The task is to identify, from 13 crystals of four elements, a crystal whose Debye temperature equals 244 K within 10 K. I proceed candidate by candidate, calculating the Debye temperature with BEEF-vdW in VASP 6.6.1. For each candidate I already have the volume per atom from previous calculations, which the following table lists.

```
candidate    structure  volume per atom (Å³)
AgHgSCl           Pmma                 28.03
Al4Co2AgRu      I4/mmm                 13.27
BaYSe2F         P4/mmm                 27.97
Mg2AlAgSe4       I-42m                 26.50
GaBAsP             R3m                 17.51
BaBiAsO6          P312                 16.22
Ca6SiGeO2        Fm-3m                 21.41
InTlAg2S4          I-4                 26.61
Sr2NbAlO6        Fm-3m                 12.18
Ca6SiGeO2       P4/mmm                 21.40
Sr2Sb2S3O2        C2/m                 22.82
InCuSeS           Pmm2                 24.15
Ti4Pd3PtGe4      P-43m                 17.92
```

Earlier results for crystals of four elements show that those with a larger volume per atom mostly have a lower Debye temperature. I use this to guide the choice of the next candidate.

1. The first candidate is Sr2NbAlO6, with a Debye temperature of 633 K.
2. The result is above the target. Moving to a larger volume per atom, I took Mg2AlAgSe4, at 26.50 Å³, which gives 232 K.
3. Too low. The next choice is therefore InCuSeS, with a smaller volume per atom of 24.15 Å³. Its result is 241 K.

This is the crystal I was looking for, so the search ends here, after three runs.